# Search over share of P replaced by As for a set density in CdSnP2 (I-42d)

Question: which share of P replaced by As brings the density of CdSnP2 (I-42d) to 5.272 g/cm³, within 0.040 g/cm³? Method: PET-OMAD-S in UPET. No setting other than 0, 25, 50, 75 and 100 % is open for a run.

The first calculation is done at 0 %. It gives 4.857 g/cm³. The first run sat at the edge of the available settings. It came out too low. Settings on only one side are left to try. The run with 50 % gives 5.289 g/cm³. That is within the allowed distance from 5.272 g/cm³. The search is complete.